**Density of states near the Fermi level of HfC (rock salt) as a function of share of Hf replaced by V**

The task: find the share of Hf replaced by V at which the density of states near the Fermi level of HfC (rock salt) comes to 0.480 states/eV per atom, within 0.020 states/eV per atom. The runs use PBE in VASP. The structures were relaxed beforehand with PBEsol, a different method. Each run must use one of the listed settings. These are 0, 33.3, 66.7 and 100 %.

At 33.3 %, the first run gives 0.345 states/eV per atom. That is too low. One run does not show which way to go. So a second run follows at 0 %. It gives 0.146 states/eV per atom.

A straight line through the last two runs reaches the target near 56 %. The closest available setting is 66.7 %. It gives 0.472 states/eV per atom. That is close enough to 0.480 states/eV per atom. The search stops after three runs.

The table below lists every run described above, in the order in which it was made.

| share replaced (%) | DOS within 0.4 eV of the Fermi level (states/eV per atom) |
|---|---|
| 33.3 | 0.345 |
| 0 | 0.146 |
| 66.7 | 0.472 |